We want to know at which biaxial strain in the (001) plane the volume per atom of Nb6As5P (C2) reaches 17.93 Å³, within 0.04 Å³. We answer this with PBE calculations in GPAW. Runs are available at 0, +1, +2 and +3 % and at no other settings.

We begin at 0 % and obtain 17.39 Å³. The value obtained so far is too low. Since stretching a crystal usually gives it more volume, the next run uses +1 %, which gives 17.67 Å³. Fitting a straight line through the last two runs, we expect the target near +1.9 %. The closest setting available is +2 %, and there the result is 17.95 Å³. That is within the tolerance, and the search stops here, after three runs in total.